## Search over biaxial strain in the (100) plane for a target mean nearest-neighbour distance in WP2 (Cmc2_1)

Sought here is the biaxial strain in the (100) plane that gives WP2 (Cmc2_1) a mean nearest-neighbour distance of 2.2887 Å within 0.0010 Å. The values come from PBE in VASP 6.6.1. At settings other than -1, -0.5, 0, +0.5 and +1 %, no runs can be done.

Starting at 0 % yields 2.2775 Å. It is known that stretching a crystal usually moves its atoms apart. With the current value too low, that points to +0.5 %, and the run there gives 2.2833 Å. A straight line through the last two runs reaches the target at about +0.97 %. The nearest available setting, +1 %, gives 2.2892 Å. This falls within the tolerance, so the search for 2.2887 Å ends with three runs.

Run log, in chronological order:

```
strain (%),mean nearest-neighbour distance (Å)
0,2.2775
0.5,2.2833
1,2.2892
```